We search 11 crystals of four elements for one with an effective hole mass of 0.40 mₑ to within 0.06 mₑ, running LDA calculations in VASP one candidate at a time. All calculations start from structures relaxed earlier with r2SCAN.

The table below lists the minimum direct gap for every candidate, taken from earlier calculations.

```
candidate   structure  minimum direct gap (eV)
SrTiBi2O6         R32                    0.639
ZnAlAsS           R3m                    1.108
MgCd2HgSe4         Cm                    0.386
ZnGa2SnN4       I-42m                    0.747
Cu2B2SeS3          C2                    1.502
Ba2CdGe2O7    P-42_1m                    2.959
HfSi2PbO8        Imm2                    1.422
AgHgSI           Pmma                    1.116
BaSrAs2O6          Cm                    1.857
CaAlAsO        P6_3mc                    2.249
AlGa3In2N6       P31m                    1.283
```

For crystals of four elements, earlier results suggest a simple guide: a larger minimum direct gap usually comes with a larger effective hole mass.

The first candidate is BaSrAs2O6, with an effective hole mass of 0.96 mₑ.

We need to come down, so we try a smaller minimum direct gap: AlGa3In2N6 at 1.283 eV, which gives 0.40 mₑ.

AlGa3In2N6 gives 0.40 mₑ, which meets the target of 0.40 mₑ. We needed two runs to get there.